The aim is a longitudinal speed of sound of 5.0 km/s (within 0.1 km/s) among 9 crystals that contain aluminium. PET-OMat-S calculations in UPET 0.3.1 treat one candidate at a time. Earlier calculations give the mean nearest-neighbour distance of each candidate, as listed below.

```
candidate,mean nearest-neighbour distance (Å)
Al6CoRh2Ru3 (Cmmm),2.5633
VAlMo (I4mm),2.6435
Al3BAs4 (P-43m),2.2837
Al4GaIn7N12 (P3m1),2.0148
Al3CoPtIr (P4mm),2.5607
AlAgRhRu (F-43m),2.6772
Al4Ni3Ru (Im-3m),2.5285
Al3RhIr2 (P4/mmm),2.6008
Hf8Al3Ge (P422),2.7966
```

Earlier results for crystals that contain aluminium indicate that those with a larger mean nearest-neighbour distance mostly have a lower longitudinal speed of sound, which is used to guide the search. First in line is VAlMo, with a longitudinal speed of sound of 6.2 km/s. Next is Hf8Al3Ge, whose mean nearest-neighbour distance of 2.7966 Å is larger. Its result is 4.2 km/s. Linear estimation from the latest pair suggests a mean nearest-neighbour distance near 2.7354 Å, so AlAgRhRu (2.6772 Å) is next, yielding 5.0 km/s. With this, the crystal sought is found after three runs.